At which biaxial strain in the (110) plane does the band gap of SiC (zinc blende) come to 1.19 eV, within 0.01 eV? Calculations with AM05 in VASP 6.6.1 answer this. Runs are available only at the following settings: 0, +0.5, +1 and +1.5 %.

Starting at +1 %, the calculation gives 1.15 eV. The value is below the target, and a single run cannot tell the direction. A second run at +0.5 % gives 1.19 eV. That falls within the tolerance, which completes the search in two runs.